Finding the pressure at which RuMoTe2Se2 (P2/m) attains a chosen lattice parameter b

Using PBE in VASP, I searched for the pressure at which the calculated lattice parameter b of RuMoTe2Se2 (P2/m) equals 3.62 Å to within 0.01 Å. Calculations can be carried out only at the following settings: 0, 1, 2 and 4 GPa.

The initial calculation at 0 GPa resulted in 3.66 Å.

The value obtained so far was too high. Since pressure usually shortens the lattice parameters, I chose 2 GPa as the next setting, which gave 3.62 Å.

This is close enough to 3.62 Å to fall within the tolerance, so no further runs were needed.